Using PBE+D3(BJ) in CP2K 2026.2, we search for the share of In replaced by B at which the band gap of InAlN2 (Cm) equals 2.243 eV, give or take 0.200 eV. The crystal structures had been relaxed beforehand with a different method, PBEsol. Calculations are available only at 0, 33.3, 66.7 and 100 %, so the answer has to be one of these settings.

The search opens with a run at 100 %, which gives 5.061 eV. Starting from the end of the range gave a value that was too high. That leaves settings on one side only. With 33.3 % the result is 2.361 eV. The result is therefore acceptable and no further runs are needed.